Which biaxial strain in the (001) plane brings the minimum direct gap of SiGe3O8 (Immm) to 4.45 eV? We accept results within 0.05 eV. Each run is done with GPAW 26.7.0 at the GLLB-SC level. The geometries come from an earlier relaxation with PBE. Runs can be done at -3, -2, -1 and 0 % and nowhere else. Any answer has to come from one of these settings.

Starting point: 0 %. This gives 3.87 eV. Run one sat at the edge of the available settings. The value it gave was too low. So the search can only move one way from here. Next up is -2 %, which gives 4.48 eV. This matches 4.45 eV within the tolerance. No further runs are needed. For exactly 4.45 eV, interpolation gives a setting of about -1.90 %.